We want a crystal with a work function of 4.0 eV, within 0.1 eV, from a list of 11 films that contain carbon. Method: PBE, program: Quantum ESPRESSO 7.5, one candidate per run. For a start, here is the mean nearest-neighbour distance of each candidate from earlier calculations.

```
candidate,crystal structure,film,mean nearest-neighbour distance (Å)
Mo6C5(110),C2/m,13.3 Å,2.047
Nb2C(10-10),CdI2 type,5.4 Å,2.129
Ti5C2N3(100),C2/m,17.5 Å,2.067
Zr2HfMoC4(010),Cm,8.1 Å,2.150
ZrInCN(110),–,"9 Å, In at the surface",2.212
TiC(001),rock salt,13.0 Å,2.126
Ti2CN(11-20),R-3m,7.6 Å,2.060
TiVC2(11-20),R-3m,6.0 Å,1.980
TaNb2CN2(001),Immm,9.5 Å,2.131
ScVC2(11-20),R-3m,7.7 Å,2.057
ZrTa2C3(010),Pmmn,6.8 Å,2.197
```

Among films that contain carbon, a larger mean nearest-neighbour distance mostly goes with a smaller work function in earlier results. We use that to guide the choice.

ScVC2(11-20) goes first and gives 3.8 eV. Too low, so we chose Mo6C5(110), with a smaller mean nearest-neighbour distance of 2.047 Å. It gives 4.0 eV. That settles it: this is the crystal we were looking for.